Crystals of space group Cmcm: locating a crystal with a prescribed transverse speed of sound

Among 11 crystals of space group Cmcm, the aim was to find one with a transverse speed of sound of 3.895 km/s within 0.080 km/s. The transverse speed of sound was calculated for one candidate at a time with SevenNet-l3i5 in SevenNet. For all candidates, the mean atomic mass had been determined previously. The values are listed below.

```
candidate	mean atomic mass (u)
CaIrS3	66
ZnSi2O5	25
YAlGa	62
CaHf2O5	60
LaRe2SiC	110
LaTiGe2	83
Hf2ZnO5	63
LuRe2SiC	117
YBiSeO2	82
FeCo3Ge	61
ZnGe2O5	36
```

Earlier results for crystals of space group Cmcm showed that those with a higher mean atomic mass mostly had a lower transverse speed of sound. This guided the choice of candidates.

1. Starting with Hf2ZnO5, we obtained 2.649 km/s.
2. The result was too low, so a crystal with a lower mean atomic mass was chosen next: ZnSi2O5, with a mean atomic mass of 25 u. It gave 4.159 km/s.
3. According to a linear estimate, the target corresponded to a mean atomic mass of about 32 u. The next candidate was ZnGe2O5 (36 u), which gave 3.356 km/s.

No further candidate was calculated. Taken together, the results and the search rule indicated mean atomic mass between 25 u and 36 u for the wanted crystal, yet no untried candidate had a value there. Of all the results, that of ZnSi2O5 came closest, with 4.159 km/s.